Screening crystals that contain indium by minimum direct gap

The aim is to find, among 10 crystals that contain indium, one whose minimum direct gap is 0.907 eV within 0.070 eV. Candidates are done one at a time, with G0W0@PBEsol in VASP. All calculations start from structures relaxed with PBEsol. The mean atomic mass of each candidate is already known:

```
candidate	mean atomic mass (u)
Al2GaInSe6 (R3)	71
YInN2 (R-3m)	58
Al3InN4 (P3m1)	31
Al2In3SbAs4 (Cm)	82
In2BN3 (P3m1)	47
InGaZnO4 (R3m)	45
AlInAsP (P3m1)	62
ScGaIn2N4 (P3m1)	50
AlIn3P4 (P-4m2)	62
In4AsP3 (P-4m2)	78
```

The candidates are crystals that contain indium. In earlier results for such crystals, a higher mean atomic mass mostly went with a smaller minimum direct gap. This rule guides the search.

The first calculation, for ScGaIn2N4, gives 1.285 eV.

The result lies above the target. Next is YInN2, with a higher mean atomic mass of 58 u. It gives 2.645 eV.

The rule of thumb fails for YInN2, since the result moved away from the target. More than the mean atomic mass plays a role. The search goes on. Since the result is above the target, I moved to a higher mean atomic mass and took Al2In3SbAs4 (82 u), which gave 0.846 eV.

This meets the target. Al2In3SbAs4 has 0.846 eV, against 0.907 eV.